### Finding a crystal with the right effective electron mass among crystals of four elements

Which of these 11 crystals of four elements has an effective electron mass of 0.55 mₑ, give or take 0.02 mₑ? We go through them one by one, computing the effective electron mass with PBE in CP2K.

From earlier calculations we already know the band gap of each candidate, which is listed here:

```
candidate           band gap (eV)
Ca2Al7GaO14 (P1)            3.709
AlGa4InN6 (Cm)              1.519
MgZr2ZnO6 (R3)              4.223
KLaHf2O6 (Pmm2)             3.603
Na5Li3HfO6 (R3)             3.036
CaAlGa3O7 (P1)              2.704
Li2Al2Se3S (Pm)             1.005
K2Si2Pb2O7 (P-3)            3.027
ScAl2GaO6 (P2_1/c)          2.551
Zr2HfTiO8 (P-42m)           3.334
K2SnPbCl6 (P4/mmm)          1.381
```

So, going by earlier results for crystals of four elements, a larger band gap mostly means a larger effective electron mass, and that is how the candidate is chosen. First up is AlGa4InN6, which gives 0.16 mₑ. The value is too low. The next choice is therefore ScAl2GaO6, which has a larger band gap of 2.551 eV, and its result is 0.38 mₑ. Following a straight line through the last two results lands at a band gap near 3.348 eV. Zr2HfTiO8, at 3.334 eV, is the nearest remaining match, and it gives 1.95 mₑ. A straight line through the last two results puts the target at a band gap of about 2.636 eV. Among the candidates left, CaAlGa3O7 comes nearest with 2.704 eV, and it gives 0.38 mₑ. The linear estimate from the last two results is a band gap of about 2.772 eV. Of those left, K2Si2Pb2O7 is nearest, with 3.027 eV, and it comes out at 0.54 mₑ. With that result, close to 0.55 mₑ, this crystal is the one the search was looking for.